## The pressure at which Al3Co2CuW2 (Pmmm) reaches a given lattice parameter b

The question here is what pressure brings the lattice parameter b of Al3Co2CuW2 (Pmmm) to 3.98 Å, within 0.01 Å. Runs with PBE in VASP 6.6.1 are used to find it. The data set contains runs for 0, 4, 8 and 12 GPa, and for no other settings.

At 0 GPa, the first calculation gives 4.00 Å. The current value is too high, and pressure usually shortens the lattice parameters. The search therefore moves to 4 GPa, which gives 3.97 Å.

Since this falls within the tolerance, the search is complete. An interpolation between the runs puts the setting for exactly 3.98 Å at about 2.67 GPa.